**Which pressure gives AuPdSn8 (C222) the lattice parameter a we want?**

In this exercise, we look for the pressure at which AuPdSn8 (C222) has a lattice parameter a of 6.29 Å, to within 0.01 Å. The calculations use PET-MAD-S 1.6 in UPET. The available runs cover 0, 2, 4 and 8 GPa, and no other settings.

At 2 GPa, the first calculation gives 6.44 Å.

The current value is too high. We know that pressure usually shortens the lattice parameters. That points to 8 GPa as the next setting, and it gives 6.29 Å. That meets the target of 6.29 Å within the tolerance, and the search ends.